This search seeks the biaxial strain in the (001) plane for which NiPtRu2 (P4mm) has a density of 14.618 g/cm³, with a tolerance of 0.030 g/cm³. Each run is a PBEsol calculation performed in SIESTA. Calculations are available only at the following settings: -2.4, -1.2, 0, +1.2 and +2.4 %.

The first run, at 0 %, gives 14.464 g/cm³. So far the value is too low. It is known that stretching a crystal usually lowers its density. The search therefore moves to -1.2 %, and the result is 14.631 g/cm³. With 14.631 g/cm³ at -1.2 %, the target of 14.618 g/cm³ is met. The search required two runs.